### Which of the crystals that contain indium has the wanted mean nearest-neighbour distance?

Among 11 crystals that contain indium, we look for one with a mean nearest-neighbour distance of 2.0050 Å, within 0.0300 Å. We calculate candidates one by one with SevenNet-l3i5 in SevenNet. The mean atomic mass is known for all candidates. The table collects it.

```
candidate,structure,mean atomic mass (u)
GaInCu2O5,P6_3/mmc,44
Mg2Ga3InO8,R-3m,36
In2AuSn2,C222,133
In3SbAsN,P3m1,93
In6SbAs3P2,P31m,91
GaInN2,P4/mmm,53
GaIn3As3P,Amm2,84
Al2Ga2InAs5,Cm,68
GaIn2P3,P3m1,65
InBN2,Pmmn,38
MgZrInC,P-6m2,61
```

Among crystals that contain indium, a higher mean atomic mass mostly goes with a larger mean nearest-neighbour distance, according to earlier results. This guides our next pick. For In2AuSn2, our first candidate, the mean nearest-neighbour distance is 2.8984 Å. Too high. A lower mean atomic mass should help, so we try MgZrInC (61 u) and get 2.5105 Å. Since the value lies above the target, we move to a lower mean atomic mass and take Mg2Ga3InO8, at 36 u. It yields 2.0259 Å. The result lies within the tolerance of the target, which makes this the crystal we seek.